This search concerns 8 films with (010) faces that contain tellurium, of which one with an electron affinity within 0.1 eV of 3.8 eV is to be found. Each candidate is evaluated separately in Quantum ESPRESSO with PBEsol.

Earlier calculations provide the band gap for every candidate, as shown below.

| candidate | crystal structure | film | band gap (eV) |
|---|---|---|---|
| Sb4Te3Se3(010) | C2/m | 6.2 Å | 0.00 |
| BiSbTe2S(010) | Pm | 14.7 Å | 0.49 |
| Hg2TeSe(010) | Pmc2_1 | 7.7 Å | 0.40 |
| RbHfAgTe3(010) | P2_1/m | 4.2 Å | 1.46 |
| GeSnSb2Te3Se2(010) | Cm | 11.8 Å | 0.57 |
| GeSnTe2(010) | Cm | 6.4 Å | 0.24 |
| Sc2GeTe2Se2(010) | Imm2 | 5.7 Å | 0.73 |
| Ge3SnTe4(010) | Cm | 8.4 Å | 0.44 |

For films with (010) faces that contain tellurium, earlier results indicate that the electron affinity is mostly smaller where the band gap is larger. The candidates are chosen on this basis.

1. A first calculation for GeSnSb2Te3Se2(010) gave an electron affinity of 4.0 eV.
2. Since the value was above the target, Sc2GeTe2Se2(010) was tried next, with a larger band gap of 0.73 eV. The result was 4.3 eV.
3. The result for Sc2GeTe2Se2(010) moved away from the target, contrary to the rule of thumb, so the band gap is evidently not the only factor. The search continues. As the last result is too high, RbHfAgTe3(010), with a larger band gap (1.46 eV), was calculated next and gave 3.8 eV.

This crystal reproduces 3.8 eV within the tolerance and is therefore the one that was looked for.